# Search among crystals of four elements for a specified mean nearest-neighbour distance

Using CP2K with LDA, the mean nearest-neighbour distance is calculated for candidates from 15 crystals of four elements, one at a time, until one reaches 2.3203 Å within 0.0500 Å. Each candidate's mean atomic mass is known beforehand and is given in the table below.

\begin{tabular}{lrr}
\hline
candidate & structure & mean atomic mass (u) \\
\hline
Sc2Sb2Te3S3 & Cm & 81.24 \\
Sc2AlGaS6 & R3 & 37.90 \\
GaCd2AgSe4 & I-42m & 89.79 \\
Al3InBAs5 & R3m & 58.12 \\
GaInAsP & Pmm2 & 72.61 \\
GeSnSb4Te8 & R-3m & 121.37 \\
CsRbSnI6 & F-43m & 122.05 \\
TiGeN2O & Cc & 32.90 \\
Sc2GaInO6 & P-3m1 & 37.04 \\
Al8Te2Se3S3 & P3m1 & 50.26 \\
Sb2As2Te3Se3 & Pm & 101.31 \\
Al2In2BN5 & R3m & 36.44 \\
GeBiSbTe4 & R-3m & 130.54 \\
ScGaCu2O4 & P-3m1 & 38.22 \\
GaB3P2N2 & P3m1 & 24.01 \\
\hline
\end{tabular}

For crystals of four elements, previous results indicate that the mean nearest-neighbour distance is mostly larger where the mean atomic mass is higher, and the search makes use of this.

First to be calculated is Sc2GaInO6, with a mean nearest-neighbour distance of 2.0427 Å. The result lies below the target. The next choice, Al3InBAs5, has a higher mean atomic mass of 58.12 u and gives 2.3474 Å. This crystal is therefore the one being looked for.